### Pressure needed for a given lattice parameter a in LaScO3 (P3m1)

At what pressure does the lattice parameter a of LaScO3 (P3m1) come to 3.67 Å, within a tolerance of 0.01 Å? Calculations with r2SCAN in VASP are used to find out. Calculations for this entry are available only at 0, 2, 4 and 8 GPa.

The first run, at 0 GPa, gives 3.70 Å.

Given that pressure usually shortens the lattice parameters, a result that is too high calls for a move toward 2 GPa. The run there gives 3.69 Å.

The last step went the right way but not far enough, so the next run is at 8 GPa, further on, and gives 3.65 Å.

A linear estimate from the last two results puts the target near 5.0 GPa, so the next run is at 4 GPa, the closest setting available, and gives 3.67 Å.

This result lies within the tolerance, and the search ends.